At what biaxial strain in the (0001) plane does the density of TiNbTeSe3 (P3m1) reach 5.881 g/cm³, to within 0.010 g/cm³? Calculations with r2SCAN+rVV10 in VASP 6.6.1 answer the question. The calculations can only be run at a fixed set of settings, however: -1.5, -0.75, 0, +0.75 and +1.5 %.

We begin at 0 %, which yields 5.994 g/cm³. So far the value is too high. Since stretching a crystal usually lowers its density, the next setting to try is +0.75 %, which gives 5.929 g/cm³.

If the last two results are joined by a straight line, the target lies at about +1.30 %. The nearest setting available, +1.5 %, gives 5.875 g/cm³. That lies within the tolerance, and no further runs are needed.

Below, the runs are listed one by one, in the same order as they were performed.

| strain (%) | density (g/cm³) |
|---|---|
| 0 | 5.994 |
| 0.75 | 5.929 |
| 1.5 | 5.875 |